**FeCu2SnS4 (Fmm2): finding the right biaxial strain in the (001) plane for a target density**

So for FeCu2SnS4 (Fmm2), we're looking for the biaxial strain in the (001) plane where the density comes out at 4.42 g/cm³, within 0.01 g/cm³. The runs are SevenNet-l3i5, done in SevenNet 0.13.0. Runs are possible at -1.5, 0, +1.5 and +3 %. That's the full list.

We start at 0 %. That gives 4.45 g/cm³. Our value is too high. Because stretching a crystal usually lowers its density, the next step is +3 %. It gives 4.39 g/cm³. A linear estimate from the last two runs says about +1.5 %. Closest available is +1.5 %. It gives 4.42 g/cm³. Close enough to 4.42 g/cm³. We can stop.